### Finding the biaxial strain in the (001) plane that gives LaSb (rock salt) a chosen volume per atom

Using VASP 6.6.1 with PBE, runs at several values of the biaxial strain in the (001) plane are made until the volume per atom of LaSb (rock salt) is within 0.06 Å³ of 35.57 Å³. Runs are available only at the following settings: 0, +0.5, +1 and +1.5 %.

At 0 %, the starting point, the result is 35.06 Å³. The value so far is too low. Since stretching a crystal usually gives it more volume, the next setting to try is +1 %, and it gives 35.68 Å³. Since the target falls between the values at 0 % and +1 %, +0.5 % is tried next. The result is 35.37 Å³. No setting meets the tolerance. The target of 35.57 Å³ lies between the results for +0.5 % and +1 %, but neither is close enough. The closest is +1 %, with 35.68 Å³. A straight line between the two results reaches 35.57 Å³ at about +0.82 %.